Share of Te replaced by Se and the lattice parameter a of BiSbTe3 (single layer)

We search for the share of Te replaced by Se that brings the lattice parameter a of BiSbTe3 (single layer) to 4.157 Å within 0.010 Å, using PBE in GPAW 26.7.0. The available runs cover 0, 16.7, 50, 83.3 and 100 % and no settings in between.

We start at 16.7 % and obtain 4.325 Å.

Too high. Since one point does not fix the direction, a second run at 83.3 % follows and yields 4.157 Å. That result meets the tolerance, and the search ends after two runs.